### TiGa3 (I4/mmm): setting the volume per atom by varying the biaxial strain in the (001) plane

For TiGa3 (I4/mmm), the biaxial strain in the (001) plane is sought at which the volume per atom comes to 16.057 Å³ (within 0.020 Å³). Calculations with SevenNet-l3i5 in SevenNet 0.13.0 were used for this. It should be kept in mind that calculations are possible at -0.5, 0, +0.5 and +1 % and at no other settings.

The initial run was done at 0 % and yields 15.948 Å³.

The value so far is too low. Since stretching a crystal usually gives it more volume, the next run uses +0.5 %, which gives 16.025 Å³.

Moving in the same direction, a run at +1 % was made, since the last step did not go far enough. It yields 16.105 Å³.

Neither +0.5 % nor +1 % gives a result within tolerance, although the target of 16.057 Å³ lies between them and no setting exists in between. The nearer of the two is +0.5 %, at 16.025 Å³. Interpolating linearly, the target would be reached at about +0.70 %.